## Picking a crystal by its electron affinity: a look at films that contain aluminium

Among 10 films that contain aluminium, we calculate the electron affinity of one candidate at a time with r2SCAN in VASP, looking for one within 0.1 eV of 3.0 eV.

The mean nearest-neighbour distance of every candidate is known from previous calculations. Here they are:

| candidate | crystal structure | film | mean nearest-neighbour distance (Å) |
|---|---|---|---|
| NbAlO4(010) | P2_12_12 | 4.9 Å | 1.83 |
| Al2InAs3(11-20) | P3m1 | 6.2 Å | 2.47 |
| AlGa2As3(11-20) | P3m1 | 8.0 Å | 2.43 |
| Al4SbAsP2(11-20) | R3m | 6.1 Å | 2.39 |
| AlBN2(11-20) | R3m | 5.7 Å | 1.55 |
| Al3GaBiAs3(11-20) | R3m | 6.2 Å | 2.48 |
| Al4GaSb2As3(11-20) | R3m | 8.3 Å | 2.48 |
| ScAlN2(110) | P4/mmm | 6.4 Å | 2.06 |
| AlGa2In2P5(11-20) | R3m | 4.0 Å | 2.34 |
| InAlN2(010) | Pna2_1 | 6.6 Å | 1.89 |

Past results for films that contain aluminium point the way, since a larger mean nearest-neighbour distance in these crystals has mostly come with a larger electron affinity. The search begins with Al3GaBiAs3(11-20), giving 4.8 eV. The value lies above the target. A crystal with a smaller mean nearest-neighbour distance should help, so InAlN2(010) (1.89 Å) is next, giving 4.0 eV. The result is above the target, so we turn to a crystal with a smaller mean nearest-neighbour distance, namely AlBN2(11-20) (1.55 Å), which gives 2.3 eV. The result is below the target, so we turn to a crystal with a larger mean nearest-neighbour distance, namely NbAlO4(010) (1.83 Å), which gives 3.8 eV. Here the search runs out of options. The results and the rule behind the search agree that the mean nearest-neighbour distance should lie between 1.55 Å and 1.83 Å, and no candidate we have not yet tried comes within those bounds. For comparison, AlBN2(11-20) got closest, at 2.3 eV.